Our goal: tune the volume per atom until the band gap of KF (rock salt) comes to 5.82 eV, to within 0.04 eV. Each run is an RPBE calculation done in the unnamed code. The settings we can run are 19.074, 19.109, 20.921, 21.792 and 22.663 Å³, and those are the only ones available to us.

We begin at 20.921 Å³, which gives 6.03 eV. The value is above the target, and one point doesn't show us the direction. A second run at 21.792 Å³ gives 5.83 eV. This is close enough to 5.82 eV, and we can stop after two runs.